Using MACE-MPA-0 in MACE, we searched for the strain along [001] under uniaxial stress at which Li6BrClO2 (P4/mmm) has a volume per atom of 12.484 Å³, within 0.010 Å³. Only 0, +1.2, +2.4 and +3.6 % are available as settings for the runs.

At 0 %, the result is 12.412 Å³. It is known that stretching a crystal usually gives it more volume. The result so far was too low, so the next setting was +2.4 %. This gave 12.553 Å³. A straight line through the last two runs reaches the target at about +1.2 %. The nearest available setting is +1.2 %, which gives 12.482 Å³. The search ends at +1.2 %, which gives 12.482 Å³. This took three runs.